### Searching films with (110) faces for a chosen ionisation energy

The aim is to find, among 10 films with (110) faces, a crystal with an ionisation energy of 5.15 eV, allowing 0.05 eV. Calculations with HSE06+D3(BJ) in VASP 6.6.1 are done for one candidate after another. All calculations start from crystal structures that were first relaxed with PBE.

As a starting point, the following table gives the band gap of each candidate, taken from earlier calculations.

| candidate | crystal structure | film | band gap (eV) |
|---|---|---|---|
| InAs(110) | zinc blende | 6.6 Å | 1.128 |
| LuN(110) | rock salt | 10.1 Å | 1.559 |
| HgSe(110) | zinc blende | 6.6 Å | 1.390 |
| Al5Sb2As3(110) | – | 10 Å, Sb at the surface | 0.888 |
| SrTe(110) | rock salt | 4.8 Å | 2.964 |
| CsCl(110) | rock salt | 17.5 Å | 5.324 |
| InSb(110) | zinc blende | 4.7 Å | 1.679 |
| KBH4(110) | F-43m | 9.5 Å | 6.430 |
| CuCl(110) | zinc blende | 9.6 Å | 2.701 |
| AlAs(110) | zinc blende | 8.1 Å | 1.872 |

Within films with (110) faces, earlier results link a larger band gap to a higher ionisation energy in most cases, which offers a guide for the search.

1. Starting with InAs(110), we obtain an ionisation energy of 5.30 eV.
2. This is too high, so a crystal with a smaller band gap is chosen next: Al5Sb2As3(110), with a band gap of 0.888 eV. It gives 5.19 eV.

That crystal meets the target within the tolerance, so the search concludes here, having taken two runs.